**Volume per atom of LaPb3 (Cu3Au type) as a function of pressure**

To find the pressure that gives LaPb3 (Cu3Au type) a volume per atom of 29.2 Å³ (within 0.2 Å³), we ran a series of r2SCAN+D3(BJ) calculations in GPAW. Keep in mind that the calculations are available at 0, 2, 4 and 8 GPa and at no other settings.

A first calculation at 0 GPa returns 29.6 Å³. The current value is too high, and pressure lowers the volume per atom. This points to 4 GPa as the next setting. The run gives 27.8 Å³. The target is bracketed by 0 GPa and 4 GPa. A run at 2 GPa, in between, gives 28.6 Å³. This search finds no acceptable setting. The results for the adjacent settings 0 GPa and 2 GPa lie on either side of 29.2 Å³, and both fall outside the tolerance. 0 GPa is closer, with 29.6 Å³. By linear interpolation, the target corresponds to roughly 0.8 GPa.